At which biaxial strain in the (001) plane does the in-plane stress of Ta3N5 (Imm2) come to -17.964 GPa, within 2.000 GPa? We answer this with PBEsol calculations in SIESTA 5.4.2. Calculations are only available at the following settings: -3, -1.5, +1.5 and +3 %.

The first run, at +3 %, gives 14.332 GPa. So far the result is too high. We know that more stretching needs more tensile stress, and that points the search toward -1.5 %. The run with -1.5 % gave -8.689 GPa. A linear estimate based on the last two runs gives about -3.3 %. The closest available choice is -3 %, which yields -18.323 GPa. That is inside the tolerance for a target of -17.964 GPa, so we stop after three runs.